The question was at which biaxial strain in the (0001) plane the density of Al2O3 (R-3c) would reach 3.83 g/cm³, within 0.01 g/cm³, and we answered it with PBEsol calculations in GPAW. Only the settings -0.75, 0, +0.75 and +1.5 % are admissible for the calculations.

We started at -0.75 % and got 3.96 g/cm³. At this point the value was too high. We knew that stretching a crystal usually lowers its density, so we moved to 0 %, which gave 3.91 g/cm³. Joining the last two results with a straight line pointed to about +1.20 % for the target. The run at +1.5 %, the nearest available setting, gave 3.83 g/cm³. That fell inside the tolerance, and we were done after three runs.